The aim of this search is the biaxial strain in the (0001) plane that brings the mean nearest-neighbour distance of AlN (wurtzite) to 1.869 Å within 0.001 Å. All runs use AM05 in SIESTA 5.4.2. Runs are possible only at -2.25, -1.5, -0.75 and 0 %, so the answer has to come from these settings.

At −1.5 % I get 1.877 Å. The value so far was too high. Since stretching a crystal usually moves its atoms apart, I moved to −2.25 %, on the side this points to, and obtained 1.869 Å. This result lies within the tolerance, and I ended the search at this point.